Search over biaxial strain in the (001) plane for a chosen volume per atom of Al2Pt (I4/mmm)

Question: at which biaxial strain in the (001) plane does the volume per atom of Al2Pt (I4/mmm) reach 15.10 Å³, within 0.03 Å³? Answered with PBE calculations in VASP. Only the settings -3, -2, -1 and 0 % are open for runs.

Initial setting 0 % gives 15.33 Å³.
The last result is too high, and stretching a crystal usually gives it more volume. The next run therefore uses −1 % and gives 15.10 Å³.
That lies close enough to the target of 15.10 Å³, and the search stops here after two runs.